## Finding the share of Pt replaced by Pd that gives PtSi2 (Pnnm) a chosen volume per atom

Using the unnamed code with r2SCAN, we search for the share of Pt replaced by Pd at which PtSi2 (Pnnm) reaches a volume per atom of 15.943 Å³, within 0.007 Å³. Calculations are available only at the following settings: 0, 25, 50, 75 and 100 %.

A first run at 100 % yields 15.832 Å³. Since the first run already sat at one end of the range of settings and its value was too low, the remaining candidates all lie on one side of it. Of these, 50 % comes next, and it gives 15.922 Å³. Since the last step helped but did not go far enough, the next run is at 0 %. It gives 15.971 Å³. From a straight line through the two most recent results, the target lies at about 29 %. So the next run is at 25 %, the nearest available setting. It gives 15.944 Å³. The search therefore ends after four runs, since the result is within the tolerance.